Log: mean nearest-neighbour distance of WSe2 (P6_3/mmc) as a function of biaxial strain in the (0001) plane

Using LDA in GPAW, I vary the biaxial strain in the (0001) plane until the mean nearest-neighbour distance of WSe2 (P6_3/mmc) is 2.4994 Å to within 0.0009 Å. For this, I am restricted to runs at -1.6, -0.8, 0, +0.8 and +1.6 %.

First setting tried: 0 %. Result: 2.5079 Å.
The current value is too high, and stretching a crystal usually moves its atoms apart. That points me to −0.8 %, which came out at 2.5035 Å.
The last two runs, joined by a straight line, point to about −1.55 %. The closest I can take is −1.6 %, which gives 2.4992 Å.
This is within tolerance, so the search ends after three runs.